Biaxial strain in the (100) plane as a control on the volume per atom of SiO2 (Imma)

This exercise finds the biaxial strain in the (100) plane giving SiO2 (Imma) a volume per atom of 18.91 Å³, within 0.04 Å³. All runs are CHGNet 0.3.0 calculations in the chgnet package. Only the settings -0.8, 0, +0.8 and +1.6 % are available for runs.

Starting at 0 % gives 19.02 Å³. So far the result is too high. We know that stretching a crystal usually gives it more volume. This points to -0.8 % as the next setting, which gives 18.83 Å³. The search ends without a setting inside the tolerance. The results for -0.8 % and 0 %, which are neighbours, enclose the target of 18.91 Å³. Of these, -0.8 % comes closest with 18.83 Å³. Drawing a straight line between them gives about -0.46 % for the target.